Picking one of the crystals that contain selenium by its mean nearest-neighbour distance

The search runs over 12 crystals that contain selenium. The target mean nearest-neighbour distance is 3.005 Å, within 0.030 Å. One candidate at a time gets an LDA calculation in CP2K 2026.2.

One thing is known in advance: the mean atomic mass. This table gives it for each candidate.

| candidate | mean atomic mass (u) |
|---|---|
| Mg2GaAgSe4 (I-42m) | 67.76 |
| BiSb3Se6 (R3m) | 104.81 |
| GeSnSeS (P3m1) | 75.59 |
| Bi2TeSe (P3m1) | 156.13 |
| Na6SeC (P-6m2) | 28.62 |
| Na2SeO4 (Fddd) | 26.99 |
| GaTlTeSe (R3m) | 120.17 |
| Mg5TeSeS3 (Imm2) | 42.43 |
| Sb2TeSe (P3m1) | 112.52 |
| Ge2Sb2Te3Se2 (Cm) | 103.28 |
| Mn2SeS (P4mm) | 55.23 |
| MoTeSe (P3m1) | 100.84 |

Among crystals that contain selenium, earlier results link the two properties. A higher mean atomic mass mostly comes with a larger mean nearest-neighbour distance. That guides the next choice. The search begins with Mn2SeS. Its mean nearest-neighbour distance is 2.236 Å. Too low. We move to Bi2TeSe, whose mean atomic mass is higher at 156.13 u. That gives 3.006 Å. That result falls inside the tolerance. The search ends here with this crystal, after two runs.